To find which of 12 calcium-doped crystals has a change in volume per atom of -1.179 % within 0.100 %, we run PBEsol calculations in VASP, one candidate at a time. Earlier calculations give the distance to the site's neighbours of each candidate, as listed below.

\begin{tabular}{lrrr}
\hline
candidate & crystal structure & defect & mean distance to neighbours (Å) \\
\hline
Y2TaNbO8 & C2 & Ca-doped, cell of 24 atoms & 2.405 \\
BaMg2 & P6\_3/mmc & Ca-doped, cell of 36 atoms & 3.795 \\
LiTaO3 & R3c & Ca-doped, cell of 40 atoms & 2.384 \\
BaAu5 & P6/mmm & Ca-doped, cell of 36 atoms & 3.483 \\
MgTe & wurtzite & Ca-doped, cell of 36 atoms & 3.002 \\
Sr2TiReO6 & Fm-3m & Ca-doped, cell of 40 atoms & 2.752 \\
RbYO2 & R-3m & Ca-doped, cell of 28 atoms & 2.393 \\
NaCoCl3 & Cmcm & Ca-doped, cell of 30 atoms & 2.859 \\
SrMg2 & P6\_3/mmc & Ca-doped, cell of 36 atoms & 3.740 \\
Sr2NiTeO6 & I4/m & Ca-doped, cell of 30 atoms & 2.598 \\
SrTiO3 & I4/mcm & Ca-doped, cell of 40 atoms & 2.727 \\
YSb & zinc blende & Ca-doped, cell of 32 atoms & 3.108 \\
\hline
\end{tabular}

The choice is guided by earlier results for calcium-doped crystals: those whose distance to the site's neighbours is larger mostly have a change in volume per atom that is smaller. Our first calculation, for Ca-doped RbYO2, yields 0.441 %. With the result above the target, we try Ca-doped MgTe, whose distance to the site's neighbours of 3.002 Å is larger. Its result is 1.457 %. Contrary to expectation, Ca-doped MgTe takes us further from the target. The distance to the site's neighbours is evidently not the whole story, and the search continues. With the result above the target, we try Ca-doped BaMg2, whose distance to the site's neighbours of 3.795 Å is larger. Its result is -1.206 %. That makes it the crystal the search was after, and it ends after three runs.